This section describes a search among 8 crystals of space group F-43m for one whose net spin moment per atom equals 0.08 μB, within 0.02 μB. Each candidate is calculated individually with PBEsol in SIESTA. The table below lists the previously calculated volume per atom for each of the candidates.

```json
[
  {"candidate": "AlMo4S8", "volume per atom (Å³)": 17.393},
  {"candidate": "GaMo4Se8", "volume per atom (Å³)": 20.184},
  {"candidate": "Cr4AlCuS8", "volume per atom (Å³)": 17.032},
  {"candidate": "Ti4FeCoO8", "volume per atom (Å³)": 10.546},
  {"candidate": "FeMo4Se8", "volume per atom (Å³)": 19.852},
  {"candidate": "AlMo4Se8", "volume per atom (Å³)": 20.163},
  {"candidate": "MnZnBe4", "volume per atom (Å³)": 9.206},
  {"candidate": "Ti4MnFeO8", "volume per atom (Å³)": 10.737}
]
```

In earlier results for crystals of space group F-43m, those with a larger volume per atom have mostly shown a smaller net spin moment per atom. The search makes use of this relation when selecting candidates.

1. For Ti4MnFeO8, the first crystal considered, the calculation gives 0.45 μB.
2. Being above the target, this result points to a crystal with a larger volume per atom. Cr4AlCuS8, whose volume per atom is 17.032 Å³, gives 0.85 μB.
3. The outcome for Cr4AlCuS8 runs against the rule of thumb, as it moves away from the target. The volume per atom is therefore not a complete guide, and further candidates are considered. Since the result exceeds the target, the next candidate should have a larger volume per atom. GaMo4Se8, at 20.184 Å³, is selected and yields 0.07 μB.

This crystal is therefore the one sought, and the search ends after three runs.